Target: maximum zone-centre phonon frequency without LO shift of 799.7 cm⁻¹, within 30.0 cm⁻¹, among 12 crystals of space group R3m. Method PBE, program VASP, one candidate per run.

Candidates and their mean atomic masses, known in advance:

```
candidate    mean atomic mass (u)
Al2Ga3SbAs4                 68.46
LiAlSe2                     47.97
ZrAlAg2BO6                  40.07
NaSbSeS                     63.95
MgGeN2                      31.24
Zn2Cd2HgS5                  71.65
ZnHgS2                      82.52
HfTiPb2O6                   73.68
SrTiO3                      36.70
GeSiC2                      31.18
Zr2NiPtSn2                 112.27
Mg4CdS5                     36.99
```

For crystals of space group R3m, a higher mean atomic mass has mostly been found together with a lower maximum zone-centre phonon frequency without LO shift in earlier results. The next candidate was selected on this basis. The first candidate is Zn2Cd2HgS5. Its maximum zone-centre phonon frequency without LO shift comes out as 316.8 cm⁻¹. Below target, hence a candidate with a lower mean atomic mass: GeSiC2 (mean atomic mass 31.18 u) gives 897.1 cm⁻¹. By the linear estimate, the mean atomic mass should be about 37.97 u. Nearest among the remaining crystals: Mg4CdS5, 36.99 u, giving 394.9 cm⁻¹. From a straight line through the latest two points, a mean atomic mass of about 32.31 u is expected. MgGeN2 (31.24 u) is calculated next: 794.0 cm⁻¹. This matches the target within the tolerance, and the search ends with this crystal.